It is to be determined at which biaxial strain in the (001) plane the minimum direct gap of Cd4HgS5 (Imm2) reaches 0.496 eV, within 0.007 eV. This is answered by calculations with LDA in CP2K 2026.2. Calculations can be performed only at 0, +1, +2 and +3 %.

A first calculation at +3 % yields 0.366 eV.

Because the first run was placed at the end of the available range and its value was too low, the search is restricted to the settings on one side. The next run uses +1 %, and 0.472 eV is obtained.

To continue the change that moved the value toward the target, the next run is placed at 0 %. The result is 0.497 eV.

This result is accepted as within the tolerance, and the search is concluded.

All runs described above are listed in the table below in the order in which they were carried out.

| strain (%) | minimum direct gap (eV) |
|---|---|
| 3 | 0.366 |
| 1 | 0.472 |
| 0 | 0.497 |